This search looks for the biaxial strain in the (0001) plane that gives ZnSiN2 (P3m1) a band gap of 0.84 eV, allowing 0.02 eV. All runs are done in SIESTA with LDA. For this search, runs are limited to 0, +1.2, +2.4 and +3.6 %.

At 0 %, the first calculation yields 1.16 eV. The first run used the outermost setting and gave a value that is too high. Only settings on one side remain, so the next run uses +2.4 %. It gives 0.85 eV. The target is met at +2.4 %, with 0.85 eV, after two runs.